Goal: a Young's modulus of 183.29 GPa ± 10.00 GPa among 12 crystals of space group Pm-3m. Candidates are calculated one by one (PBE, the unnamed code). The table lists the volume per atom of every candidate, as known from earlier calculations.

| candidate | volume per atom (Å³) |
|---|---|
| Co3NiSi8 | 12.9 |
| La4BiSb3 | 35.5 |
| Ti8Mn4Be3Os | 13.4 |
| Zr4C3N | 12.8 |
| GdB6 | 9.9 |
| Ti3InN4 | 10.5 |
| Sn4As3P | 23.9 |
| V3InN4 | 10.1 |
| MnSn3Te4 | 31.0 |
| Sc3InB | 20.6 |
| La4Bi3Sb | 36.4 |
| Mn4P | 16.0 |

Earlier results for crystals of space group Pm-3m show that those with a larger volume per atom mostly have a lower Young's modulus. This guides the choice.

For Zr4C3N, tried first, the Young's modulus comes out at 417.43 GPa.

The result is too high. MnSn3Te4, with the larger volume per atom of 31.0 Å³, follows and gives 65.55 GPa.

The last two results, joined by a straight line, point to a volume per atom near 24.9 Å³. Sn4As3P, at 23.9 Å³, comes nearest and gives 88.34 GPa.

The result is too low. Ti8Mn4Be3Os, with the smaller volume per atom of 13.4 Å³, follows and gives 152.30 GPa.

Too low, hence Co3NiSi8, with volume per atom 12.9 Å³, which is smaller. It gives 189.43 GPa.

This matches 183.29 GPa within the tolerance, so this crystal is the one looked for.